Among 11 crystals that contain gallium, a crystal is sought whose formation energy is -2.3166 eV/atom ± 0.0800 eV/atom. Candidates are calculated one by one with PBE in VASP 6.6.1. Values of volume per atom for the candidates, from earlier calculations:

```
candidate	structure	volume per atom (Å³)
YAl2GaN4	P3m1	12.68
Al4GaBN6	P3m1	10.10
AlGaO3	R-3c	9.51
Sc2GaInN4	P1	14.19
YGaIn2O6	R3	12.82
GaAgTe2	P-42_1m	26.96
Ga2InP3	P6_3mc	22.68
Li2VGaFe	Cmce	16.12
Y2Sc4Al3GaIn2N12	C2	11.56
GaIn3As3P	R3m	27.41
GaIn5N6	P3m1	15.38
```

For crystals that contain gallium, earlier results indicate that the formation energy is mostly higher where the volume per atom is larger. The search uses this as a guide.

Sc2GaInN4 is calculated first. Its formation energy is -0.8816 eV/atom. Since the value lies above the target, AlGaO3 is chosen for its smaller volume per atom of 9.51 Å³. It yields -2.3260 eV/atom. This crystal is the one sought, and the search ends after two runs.